At which pressure does the effective electron mass of Sr2HfTiO6 (P4/mmm) reach 0.612 mₑ, within 0.004 mₑ? We answer this with PBEsol calculations in VASP. Before these calculations, we relax all crystal structures with PBE. We can run calculations only at 0, 5, 10, 15 and 20 GPa.

A first run at 0 GPa returns 0.637 mₑ.

Because the first run already sits at an extreme setting and its value is too high, the search can only move in one direction. The next run takes 5 GPa and yields 0.612 mₑ.

This lies within the tolerance of the target, so the search ends here.